The question is which biaxial strain in the (001) plane gives ZrHfO4 (P-4m2) a density of 7.85 g/cm³, to within 0.02 g/cm³, and it is answered by PBE calculations in VASP 6.6.1. Here the available settings are 0, +1, +2 and +3 %, and results exist for no others.

We begin at 0 % and obtain 8.11 g/cm³. As the value we have is too high, we use the fact that stretching a crystal usually lowers its density to decide where to go next. This points to +1 %, for which the calculation gives 7.98 g/cm³. On a straight line through the last two points, the target lies at about +2.0 %. The closest setting we can use is +2 %, and there the result is 7.85 g/cm³. That is close enough to the target, and the search is complete after three runs.